**Data on AlBCO (P3m1): number of layers and the resulting band gap**

This section records a search for the number of layers that brings the band gap of AlBCO (P3m1) to 0.174 eV, with a tolerance of 0.060 eV. All runs use LDA in CP2K. All crystal structures were relaxed beforehand with rev-vdW-DF2. Calculations are available only at the following settings: 1, 2, 3 and 5 layers.

At 2 layers, the first run yields 0.729 eV. Too high so far. To find out which way to move, a second run is made at 5 layers, and it yields 0.000 eV. The target is enclosed by the runs at 2 layers and 5 layers, so the search moves to 3 layers. This gives 0.189 eV. That is close enough to 0.174 eV, and no further runs are made. In total three runs were needed.